The target is a density of 10.50 g/cm³, within 0.30 g/cm³, among 9 crystals with the half-Heusler structure. The density is obtained for one candidate at a time from MACE-MPA-0 calculations in MACE. Prior to the search, the mean atomic mass of each candidate is known. These values are given below.

\begin{tabular}{lr}
\hline
candidate & mean atomic mass (u) \\
\hline
LiInSn & 80.16 \\
LiZnP & 34.43 \\
NiPdSi & 64.40 \\
ZnAlAu & 96.44 \\
LiInSi & 49.95 \\
TiOsTe & 121.90 \\
LiTbSi & 64.65 \\
IrMoSi & 105.42 \\
LiInGe & 64.80 \\
\hline
\end{tabular}

For crystals with the half-Heusler structure, earlier results indicate that the density is mostly higher where the mean atomic mass is higher. The choice of the next candidate follows this.

The search begins with LiInSn, which gives 5.15 g/cm³.

The result lies below the target. Moving to a higher mean atomic mass, the next candidate is TiOsTe, at 121.90 u, and it gives 10.46 g/cm³.

This crystal is the one looked for, and no further candidates need to be examined.